### Target band gap among crystals that contain copper

The 13 crystals that contain copper are searched for a band gap of 2.544 eV, within 0.100 eV, by calculating one candidate at a time with GFN1-xTB in tblite. The candidates, with their known mean atomic mass:

| candidate | structure | mean atomic mass (u) |
|---|---|---|
| Cd2Cu3AgI8 | C2 | 109.9 |
| CuC6 | P6/mmm | 19.4 |
| CuCl2 | fluorite | 44.8 |
| CuAgCl2 | P-4m2 | 60.6 |
| Cu4BrCl3 | P4/mmm | 55.1 |
| Zr4CuAuSe8 | F-43m | 89.8 |
| LiTi4CuS8 | F-43m | 37.0 |
| CuI2 | P4/mmm | 105.8 |
| CdCuAgI4 | I-4 | 113.1 |
| Cu2BrCl | P3m1 | 60.6 |
| LiZr4CuS8 | F-43m | 49.4 |
| CuBr | P6_3/mmc | 71.7 |
| Cu3I2Br | Imm2 | 87.4 |

Earlier results for crystals that contain copper show that a higher mean atomic mass mostly goes with a larger band gap. This guides the choice among the candidates.

The first candidate is Cu4BrCl3, with a band gap of 0.305 eV. Too low. Next is CdCuAgI4, whose mean atomic mass is higher at 113.1 u, giving 2.691 eV. A straight line through the last two results puts the target at a mean atomic mass of about 109.5 u. Of those left, Cd2Cu3AgI8 comes nearest (109.9 u) and gives 2.576 eV. With the result inside the tolerance of the target, this crystal is the one sought. The search took three runs.